Using LDA in VASP 6.6.1, we calculate the minimum direct gap of 8 crystals of space group C2/m one at a time until one comes to 0.9 eV, within 0.1 eV. All structures used here had first been relaxed with rVV10.

The table below lists the known mean atomic mass of each candidate.

```
candidate  mean atomic mass (u)
AlBN2                      16.5
W2TeSe3                   122.0
AlB2N3                     15.1
AlB3N4                     14.4
WMoTe4                    131.7
GeP                        51.8
SiP                        29.5
ZrPtS4                     69.1
```

For crystals of space group C2/m, earlier results suggest that the minimum direct gap is mostly smaller where the mean atomic mass is higher. We let this guide the search.

GeP goes first, with a minimum direct gap of 0.4 eV.

That is too low, so next comes a crystal with a lower mean atomic mass: AlBN2, whose mean atomic mass is 16.5 u. It gives 2.8 eV.

That is too high, so next comes a crystal with a higher mean atomic mass: SiP, whose mean atomic mass is 29.5 u. It gives 0.9 eV.

With this result inside the tolerance, the search has found its crystal after three runs.